Adjustment of pressure to obtain a given mean nearest-neighbour distance in ZrZn2 (cubic Laves)

For ZrZn2 (cubic Laves), the pressure is sought at which the mean nearest-neighbour distance equals 2.724 Å, with a tolerance of 0.002 Å. The values are obtained from calculations with PET-MAD-S 1.6 in UPET. Only the settings 0, 2, 4 and 6 GPa are accessible to calculation.

The starting point is 0 GPa, which gives 2.740 Å.

It is known that pressure usually brings the atoms closer together. As the value at this stage is too high, the search proceeds to 2 GPa, which gives 2.724 Å. The value falls within the accepted tolerance, which brings the search to an end after two runs.